The task is to find, among 11 crystals that contain indium, one with a band gap of 1.42 eV ± 0.06 eV. The candidates are calculated one after another with rSCAN in VASP. All calculations used structures previously relaxed with r2SCAN.

The search is guided by the mean atomic mass, which is known for all candidates:

| candidate | structure | mean atomic mass (u) |
|---|---|---|
| AlGaIn6S8 | Amm2 | 65.13 |
| InCl | Cmcm | 75.13 |
| InNi2Ag3 | P-6m2 | 92.64 |
| AlIn2SbP2 | P3m1 | 73.39 |
| LuTa2InO8 | P2 | 64.97 |
| Ga2In2AsP3 | R3m | 67.12 |
| Y2ScInN4 | Cmme | 49.20 |
| AlInAsN | P3m1 | 57.68 |
| InAuSn | P4/nmm | 143.50 |
| AlGaIn6N8 | P3m1 | 56.11 |
| In6Sb5As | Cm | 114.39 |

For crystals that contain indium, earlier results suggest that a higher mean atomic mass usually comes with a smaller band gap, so the choice follows that trend. The first candidate is In6Sb5As. Its band gap comes out as 0.00 eV. This is too low, so a crystal with a lower mean atomic mass is taken next: InCl, with 75.13 u. It gives 1.40 eV. With a result this close to 1.42 eV, this crystal is the one looked for, and the search is complete.